Task: among 9 crystals that contain cobalt, find one with a formation energy of -0.516 eV/atom, within 0.030 eV/atom. Method: PBEsol. Program: VASP 6.6.1. One candidate per run.

The mean atomic mass is already known for each candidate:

| candidate | mean atomic mass (u) |
|---|---|
| Co5Ni2Cu (P3m1) | 59 |
| Co3PtSi8 (Pmmm) | 50 |
| AlCo2Ag3 (P2/m) | 78 |
| CoRuSi4 (C2/m) | 45 |
| AlCo2Ru (Heusler) | 61 |
| Ta4CoNi (P4/mmm) | 140 |
| Al3CoCu2 (P4/mmm) | 44 |
| SrCoCO2 (P4/mmm) | 38 |
| MnGaCo2 (Heusler) | 61 |

Earlier results for crystals that contain cobalt show a trend. Those with a higher mean atomic mass mostly have a higher formation energy. This guides the choice of candidates. AlCo2Ag3 is calculated first. The formation energy is 0.188 eV/atom. Too high. So the next candidate has a lower mean atomic mass. This is SrCoCO2, at 38 u. Result: -0.708 eV/atom. A straight line through the last two results puts the target at a mean atomic mass of about 47 u. Closest among those left is CoRuSi4 (45 u), which gives -0.513 eV/atom. This crystal meets the target. The search is complete.